Question: which of 14 crystals that contain tantalum has an effective electron mass of 0.81 mₑ, within 0.06 mₑ? The effective electron mass is calculated with PBE in CP2K 2026.2, one candidate at a time. The crystal structures come from an earlier relaxation with r2SCAN.

From earlier calculations, the candidates have the following values of minimum direct gap.

```
candidate,structure,minimum direct gap (eV)
TaNbO5,Pmc2_1,2.74
Rb2TaNbO6,Pmm2,2.46
Li2TaNbO6,Pmm2,2.57
La2TaAlO7,Cmmm,0.72
TaNb2VO10,Amm2,2.01
TaPb2BiO6,C2/m,2.21
LaTaO4,P-4m2,2.71
ScTaPb2O6,C2/m,2.37
YHf2TaO8,I-4,4.04
LuHf2TaO8,I-4,4.02
LaTaPb2O6,C2/m,1.97
TaNbS5,P1,0.52
TaNb2VO10,Pm,2.02
ScTaGe2O6,Fm-3m,1.60
```

Trend for crystals that contain tantalum: larger minimum direct gap, mostly larger effective electron mass. Used to guide the search. The search starts with Li2TaNbO6. The result is 0.57 mₑ. Below the target. A larger minimum direct gap is needed, so TaNbO5 comes next, with 2.74 eV. Its result is 0.79 mₑ. This is the crystal searched for. The search ends.